For Si (I4/mmm), the density depends on the share of Si replaced by Sn. We look for the setting that gives 3.9 g/cm³, within 0.2 g/cm³, using MACE-MPA-0 in MACE. The available settings are limited to 0, 25, 50, 75 and 100 %. Other settings cannot be computed.

At 0 %, the starting point, the value comes out as 2.2 g/cm³. The opening run, at one extreme of the settings, fell short of the target. Because of this, only settings on one side are left. We try 50 % next and obtain 4.2 g/cm³.

With the target between the results at 0 % and 50 %, the obvious next step is 25 %. It yields 3.3 g/cm³. No setting gives a result within the tolerance. The target, 3.9 g/cm³, lies between the results for the neighbours 25 % and 50 %. The closer of these is 50 %, at 4.2 g/cm³. If we interpolate linearly, the target would be reached at about 42 %.